Among 15 crystals of space group Pm, which one has a Debye temperature of 281.99 K (within 10.00 K)? We compute candidates singly with PET-OMat-S in UPET 0.3.1. Earlier calculations supply the volume per atom for all candidates. We list them in the table below.

| candidate | volume per atom (Å³) |
|---|---|
| ZrTi3Si3Ge | 16.016 |
| Hf2Nb2CN3 | 11.566 |
| Al8FeRuOs2 | 13.942 |
| Al3BP2N2 | 13.284 |
| Cd3Ni3S4 | 20.325 |
| ZrNbW2Si4 | 15.432 |
| AlIn5SbAs4P | 29.028 |
| CaY2Te3Se | 33.073 |
| GaIn3As2N2 | 20.720 |
| Ta2NbMoP4 | 15.935 |
| Cr2Pd3Pt5 | 14.957 |
| La2ScFeO6 | 15.824 |
| Co3Ni5Si3Ge | 11.065 |
| Fe2Te3Se | 20.093 |
| NiPt3Si4 | 14.542 |

Earlier results on crystals of space group Pm guide the search. In that group, crystals whose volume per atom is larger mostly have a lower Debye temperature.

First we compute NiPt3Si4 and find a Debye temperature of 333.03 K. The result exceeds the target. Next comes ZrTi3Si3Ge, whose volume per atom is larger at 16.016 Å³, and it yields 516.00 K. The rule of thumb fails for ZrTi3Si3Ge: its result moves away from the target. The volume per atom is not all that counts, and the search continues. We need a larger volume per atom and take GaIn3As2N2, with 20.720 Å³. It returns 280.82 K. That matches the target 281.99 K within the tolerance, and the search stops at this crystal after three runs.